Ga3AlN4 (P-43m): adjusting biaxial strain in the (001) plane to reach a given band gap

Using GPAW at the PBE0@PBE level, we searched for the biaxial strain in the (001) plane giving Ga3AlN4 (P-43m) a band gap of 4.413 eV, within 0.020 eV. The geometries used here come from an earlier relaxation with PBEsol. Only -2, -1, 0, +1 and +2 % can be used as settings for the runs.

Starting at -1 %, we obtain 4.362 eV. That is too low, and one run does not show which way to go, so we tried -2 % next, which gives 4.410 eV. That falls within the tolerance, which ends the search after two runs.